Among 8 crystals that contain mercury, the one sought has an effective hole mass of 1.38 mₑ, allowing 0.05 mₑ. Its effective hole mass is obtained candidate by candidate with TASK in VASP 6.6.1. All structures were first relaxed with PBEsol. Earlier calculations give the band gap of each candidate, as listed below.

| candidate | structure | band gap (eV) |
|---|---|---|
| Tl2HgSiTe4 | I-42m | 1.0 |
| LiGaHg2Te4 | I-4 | 1.3 |
| Ca2MgHg3O6 | C2/m | 3.3 |
| GaInHgTe4 | I-4 | 1.5 |
| GaAgHg2Te4 | I-4 | 0.4 |
| GaCuHg2Te4 | I-4 | 0.4 |
| CaMg2Hg3O6 | C2/m | 3.2 |
| ZnHgSeS | P3m1 | 1.3 |

Within crystals that contain mercury, earlier results link a larger band gap to a larger effective hole mass in most cases, which guides the choice of candidates.

Starting with GaAgHg2Te4 gives 0.09 mₑ. The value is below the target. A candidate with a larger band gap, CaMg2Hg3O6 at 3.2 eV, gives 1.37 mₑ. This crystal matches the target of 1.38 mₑ and is the one that was looked for. The search ends after two runs.